Calculations with UPET at the PET-OMat-S level are employed to determine the biaxial strain in the (001) plane at which the density of NiPt3Si2Ge2 (Pm) equals 11.583 g/cm³ within 0.030 g/cm³. It should be kept in mind that the available settings are limited to -2.4, -1.2, 0, +1.2 and +2.4 %.

Starting at 0 %, one obtains 11.472 g/cm³. The result so far was too low, and since stretching a crystal usually lowers its density, the next run used -1.2 %, which gave 11.599 g/cm³. Since this meets the target of 11.583 g/cm³ within the tolerance, the search ended here, having required two runs in all.